We searched 10 crystals that contain zirconium for a band gap of 1.348 eV (within 0.100 eV). The band gap of each candidate was computed in turn with LDA in VASP 6.6.1.

The following table collects the formation energy for each candidate, as obtained in earlier calculations.

```
candidate   structure  formation energy (eV/atom)
ZrHf3O8         P-4m2                     -3.9564
ZrWO5            I4mm                     -2.8298
Ba2ZrTiO6        Pmm2                     -3.6371
Mg2ZrSnO6      P4/mmm                     -2.3605
BaSrZr2O6      P4/mmm                     -3.6746
BaSrZrPdO6      F-43m                     -2.8084
ZrHfO4           P2_1                     -3.9565
ZrSi5C6          P3m1                     -0.1228
ZrPtGe2        P4/nmm                     -0.7224
Zr4ZnPt          C2/m                     -0.4630
```

Earlier results for crystals that contain zirconium show that those with a higher formation energy mostly have a smaller band gap, and we use this to guide the choice among them.

We begin with Mg2ZrSnO6, whose band gap comes out at 0.909 eV. Being below the target, this calls for a candidate with a lower formation energy. BaSrZrPdO6, at -2.8084 eV/atom, gives 1.356 eV. BaSrZrPdO6 gives 1.356 eV, close enough to 1.348 eV, and is the answer after two runs.